The target is a band gap of 1.5 eV for AlAgSe2 (P-4m2), with a tolerance of 0.1 eV. The share of Al replaced by Ga is varied, and each setting is calculated with HSE06 in VASP. These calculations start from structures relaxed with a different method, r2SCAN. Only the values 0, 33.3, 66.7 and 100 % can be sampled in the calculations.

We start at 66.7 %. The result is 1.2 eV.

The value is too low. A second run, at 33.3 %, is needed to see which way to go. It gives 1.5 eV. This is within the tolerance of the target. The search ends here.